## Screening crystals that contain selenium for a target density

My aim is a crystal among 16 crystals that contain selenium with a density of 8.150 g/cm³, give or take 0.100 g/cm³. I run r2SCAN calculations in VASP for one candidate after another. The candidates are listed below with their known values of mean atomic mass.

```
candidate    structure  mean atomic mass (u)
As2Se         I4_1/amd                    76
SnSe          P6_3/mmc                    99
Ga3Se           I4/mmm                    72
ZnSe2             Pa-3                    74
TaSeS             P3m1                    97
SnSe         NiAs type                    99
As2Se           P6/mmm                    76
MgSe       zinc blende                    52
ZnSe         rock salt                    72
SnSe              P4mm                    99
InSe2      cubic Laves                    91
LiTlSe2          P-4m2                    92
PbSe         rock salt                   143
InSe          P6_3/mmc                    97
HgSe       zinc blende                   140
PbSe              Cmcm                   143
```

For crystals that contain selenium, the density is mostly higher where the mean atomic mass is higher, according to earlier results. This guided my choice.

The first calculation, for SnSe (P6_3/mmc), gives 4.866 g/cm³. The value is below the target. I therefore chose PbSe (rock salt), with its higher mean atomic mass of 143 u, and got 8.076 g/cm³. This crystal meets the target of 8.150 g/cm³, and I stopped the search here.